The aim is to find, among 11 crystals of two elements, one with a transverse speed of sound of 4.110 km/s to within 0.200 km/s. Each candidate is calculated in turn with revPBE in SIESTA 5.4.2.

The table below lists the mean atomic mass of each candidate, which is already known:

```
candidate           mean atomic mass (u)
HfRu (CsCl type)                  139.78
SiGe (zinc blende)                 50.36
SiGe3 (P-4m2)                      61.49
HfC (rock salt)                    95.25
NbW (Cmmm)                        138.37
SiC (zinc blende)                  20.05
NbC (rock salt)                    52.46
Ba3Sr (Fm-3m)                     124.90
CdAu (WC type)                    154.69
TiC (rock salt)                    29.94
InPt3 (Cu3Au type)                175.01
```

In earlier results for crystals of two elements, the mean atomic mass and the transverse speed of sound mostly moved in opposite directions, with a higher mean atomic mass matching a lower transverse speed of sound. This informs which candidate comes next. The first candidate is TiC, and its transverse speed of sound comes out as 6.055 km/s. This is too high, so the next candidate has a higher mean atomic mass: HfC, with 95.25 u. It gives 3.839 km/s. Too low. The next choice is SiGe3, whose mean atomic mass of 61.49 u is lower, and its result is 3.473 km/s. Contrary to the rule of thumb, the result for SiGe3 is further from the target. So the mean atomic mass does not fully determine the outcome. The search goes on. Since the value is below the target, we turn to SiGe, with a lower mean atomic mass of 50.36 u. It returns 3.975 km/s. With this, the crystal that was looked for is found.